Here is a search problem. For PtTe (NiAs type), at which thickness of a film with (10-10) faces does the surface energy come to 0.47 J/m² within 0.01 J/m²? The runs use PBEsol in VASP. For this exercise, a calculation can be done at 3.7, 7.3, 11 and 14.6 Å, but not in between or beyond these values.

At 3.7 Å, the first calculation gives 0.41 J/m². We began at one end of the range and got a value below the target. The search can only continue in one direction now. Trying 11 Å gives 0.51 J/m².

With the target between the values at 3.7 Å and 11 Å, we choose 7.3 Å next. This gives 0.47 J/m². That is close enough to the target of 0.47 J/m², and we can stop.